## Finding the biaxial strain in the (010) plane at which TiTaCo2Ru2 (Imm2) attains a chosen volume per atom

At what biaxial strain in the (010) plane does TiTaCo2Ru2 (Imm2) reach a volume per atom of 13.09 Å³, within 0.03 Å³? I addressed this with a series of r2SCAN calculations in VASP 6.6.1. Calculations can be carried out only at the following settings: -4.5, -3, -1.5 and 0 %.

My first run used 0 % and gave a value of 13.69 Å³. The value obtained so far was too high. Since stretching a crystal usually gives it more volume, I chose −3 % as the next setting, which gave 13.28 Å³.

The last two runs, joined by a straight line, point to about −4.4 %. At −4.5 %, the closest available setting, I obtained 13.08 Å³. The result agrees with the target within the tolerance, and the search was complete after three runs.